From 11 crystals that contain nitrogen, a crystal is to be identified whose Fermi velocity is 6.88 ×10⁵ m/s, within 0.20 ×10⁵ m/s. The Fermi velocity is obtained one candidate at a time from LDA calculations in ABINIT. The geometries used here come from a relaxation carried out beforehand with PBE.

Already known for all candidates is the mean atomic mass, listed in the table below.

\begin{tabular}{lrr}
\hline
candidate & structure & mean atomic mass (u) \\
\hline
HfN & rock salt & 96 \\
SrN2 & I4/mmm & 39 \\
WN & WC type & 99 \\
CrN & rock salt & 33 \\
MoN & I4/mmm & 55 \\
Ni2BrN & P3m1 & 53 \\
HfN & WC type & 96 \\
TaNbCN & P3m1 & 75 \\
HfN & zinc blende & 96 \\
CaHfPN & R3m & 66 \\
TiMoCN & P3m1 & 42 \\
\hline
\end{tabular}

Among crystals that contain nitrogen, a higher mean atomic mass has in earlier results mostly gone with a higher Fermi velocity, and the search is guided accordingly.

For Ni2BrN, the first candidate, the calculation gives 2.21 ×10⁵ m/s.

To raise the result, the search moves to a higher mean atomic mass: WN, with 99 u, gives 6.98 ×10⁵ m/s.

The search is thus complete: this crystal meets the requirement within the tolerance.